This part of the data set asks at which biaxial strain in the (10-10) plane the density of GaInP2 (R3m) reaches 4.55 g/cm³, within 0.01 g/cm³. The answer comes from calculations with PET-OMat-S+D3(BJ) in UPET. Calculations exist at -3.6, -2.4, -1.2 and 0 %. Settings in between were not run.

Starting at 0 %, the calculation gives 4.48 g/cm³.

At this point the value is too low. The search continues on the side given by the fact that stretching a crystal usually lowers its density, which leads to -1.2 % and a result of 4.54 g/cm³.

That lies close enough to the target of 4.55 g/cm³, so no further runs are needed.